In search of the right thickness of a hydrogen-capped film with (11-20) faces: the minimum direct gap of Si3Ge (P3m1)

The aim here is to find the thickness of a hydrogen-capped film with (11-20) faces at which Si3Ge (P3m1) attains a minimum direct gap of 3.308 eV, to within 0.070 eV. The answer comes from calculations with PBE, run in SIESTA 5.4.2. The geometries were not optimised in these calculations but taken from an earlier relaxation with LDA. Within this study, a crystal can be computed at 3.8, 5.8, 7.7 and 9.6 Å only.

A first calculation at 7.7 Å yields 2.119 eV. Because the value is below the target and its trend is not yet known, the next run is placed at 9.6 Å. It gives 1.775 eV. The step took the value further from the target, so 5.8 Å, on the opposite side, is tried next. It returns 2.522 eV. That moved in the right direction, though not sufficiently. Continuing to 3.8 Å yields 3.268 eV. With this result inside the tolerance, the search is complete after four runs.

All runs mentioned in the preceding account appear in the table below, listed in the order in which they were performed.

| thickness (Å) | minimum direct gap (eV) |
|---|---|
| 7.7 | 2.119 |
| 9.6 | 1.775 |
| 5.8 | 2.522 |
| 3.8 | 3.268 |